Find the pressure at which HfN (rock salt) has a shortest interatomic distance of 2.201 Å, within 0.003 Å. The runs use LDA in the unnamed code. Only the settings -2, -1, 0, 0.9, 2.1, 4.5, 15, 22.5 and 30 GPa can be used for runs.

Run 1, at 22.5 GPa, gives 2.186 Å.

With the value too low and given that pressure usually brings the atoms closer together, the search moves to 15 GPa. Result: 2.201 Å. This lies within the tolerance, so the search ends after two runs.